Calculations with PBE in Quantum ESPRESSO are used to find the biaxial strain in the (0001) plane that brings the maximum zone-centre phonon frequency without LO shift of Na3ICl2 (P-3m1) to 197 cm⁻¹ within 1 cm⁻¹. Calculations are available only at the following settings: 0, +0.8, +1.6 and +2.4 %.

The starting point is 0 %. The result there is 206 cm⁻¹.
With the first run at the limit of the range giving too high a value, the remaining settings all lie on one side of it. Of these, +0.8 % is taken next. The result is 203 cm⁻¹.
From a straight line through the previous two points, the target should be reached at roughly +2.40 %. The next run, at +2.4 %, gives 197 cm⁻¹.
The result agrees with the target of 197 cm⁻¹ within the tolerance, so no further runs are needed.